Which of 12 crystals of three elements has an effective electron mass of 0.306 mₑ, within 0.020 mₑ, was determined by calculating the effective electron mass of the candidates one by one with PBE in GPAW. Prior to these calculations, all structures were relaxed at the rev-vdW-DF2 level.

Values of the band gap are available from earlier calculations for all candidates and are collected in the following table.

| candidate | structure | band gap (eV) |
|---|---|---|
| CdPbO2 | P4/nmm | 1.23 |
| Ge2As2Te5 | P-3m1 | 0.31 |
| CdPbCl4 | P2/m | 3.33 |
| Ge2BrN | Pmn2_1 | 0.83 |
| Ge3SnSe4 | Cc | 0.69 |
| Ge2SeS | P2_1/m | 0.93 |
| Ga2PF | R3m | 0.97 |
| GePbO2 | Cmc2_1 | 1.53 |
| MoTeSe | P6_3mc | 0.66 |
| Ge2NF | Pmn2_1 | 0.63 |
| CdPbBr4 | P2/m | 2.66 |
| ZnGeO2 | Cmc2_1 | 1.32 |

For crystals of three elements, earlier results indicate that the effective electron mass is mostly larger when the band gap is larger. This relation was applied in selecting the candidates.

A value of 0.349 mₑ was obtained for the first candidate, GePbO2. This result is too high, so a crystal with a smaller band gap was chosen next: ZnGeO2, whose band gap is 1.32 eV. It gave 0.348 mₑ. The result lay above the target. Accordingly, a candidate with a smaller band gap was selected, namely CdPbO2 (1.23 eV), which gave 0.498 mₑ. Contrary to expectation, the value obtained for CdPbO2 lies further from the target, showing that the band gap alone does not govern the outcome. The search was continued. A crystal with a smaller band gap was required, since the result was too high. For Ge2As2Te5, with 0.31 eV, the calculation yielded 0.079 mₑ. A straight line through the last two results put the target at a band gap of about 0.81 eV. Of the candidates left, Ge2BrN came nearest, at 0.83 eV, and gave 0.301 mₑ. Since this result lies within the tolerance, the search was concluded with this crystal.